## Crystals of space group Pmm2 screened for a given formation energy

The question is which of 13 crystals of space group Pmm2 has a formation energy of -0.72 eV/atom, within 0.10 eV/atom. The formation energy is calculated for one candidate at a time with LDA in VASP.

For reference, volume per atom is listed below for all candidates, taken from calculations made earlier.

<table>
<tr><th>candidate</th><th>volume per atom (Å³)</th></tr>
<tr><td>Cd2Hg2SeS3</td><td>25.242</td></tr>
<tr><td>KLaZr2O6</td><td>13.707</td></tr>
<tr><td>Nb3AlCuMo3</td><td>15.296</td></tr>
<tr><td>NbReWSnS8</td><td>18.415</td></tr>
<tr><td>Zn2Cd2SeS3</td><td>21.981</td></tr>
<tr><td>TaGaCd2As4</td><td>24.930</td></tr>
<tr><td>La2ScNb</td><td>24.532</td></tr>
<tr><td>Al2In2AsP3</td><td>22.914</td></tr>
<tr><td>KLaTi2O6</td><td>11.492</td></tr>
<tr><td>Ga4AsP3</td><td>20.212</td></tr>
<tr><td>Si3Sn4Pb</td><td>28.867</td></tr>
<tr><td>BaZrSnPbO6</td><td>13.914</td></tr>
<tr><td>Nb2CN</td><td>10.984</td></tr>
</table>

For crystals of space group Pmm2, earlier results indicate that the formation energy is mostly higher when the volume per atom is larger. This trend was applied when selecting candidates.

Al2In2AsP3 is calculated first, and its formation energy comes out as -0.38 eV/atom. The result is above the target. Zn2Cd2SeS3, whose volume per atom is smaller (21.981 Å³), is calculated next, and -0.72 eV/atom is obtained. Since the result lies within the tolerance of the target, the search among the crystals is ended here, after two runs.